The question was which of 8 crystals that contain silver would give a Young's modulus of 35.11 GPa, with a tolerance of 2.00 GPa. Candidates were calculated one after the other with MACE-MPA-0 in MACE 0.3.16. Before the search began, we collected the volume per atom of each candidate from earlier calculations, as shown in the table.

| candidate | volume per atom (Å³) |
|---|---|
| ScZrAg6 (P-6m2) | 18.820 |
| CuAgBi2O4 (P-6m2) | 18.162 |
| Ni3Cu2Ag3Sn4 (P2/m) | 17.827 |
| AlInAg2Te4 (P222_1) | 33.369 |
| AlGaAg2O4 (R-3m) | 12.018 |
| NiCuAg4Sn2 (Pm) | 17.490 |
| In5Cu6Ag (P3m1) | 18.459 |
| In2Ag2Te3Se (Fmm2) | 33.491 |

Among crystals that contain silver, earlier results indicated that the Young's modulus was mostly lower where the volume per atom was larger. The search was guided by this.

In2Ag2Te3Se was taken first, and its Young's modulus came out at 30.84 GPa. Because the last result was too low, AlInAg2Te4, with a smaller volume per atom of 33.369 Å³, was calculated next and gave 33.88 GPa. This crystal met the requirement, and no further candidates were checked.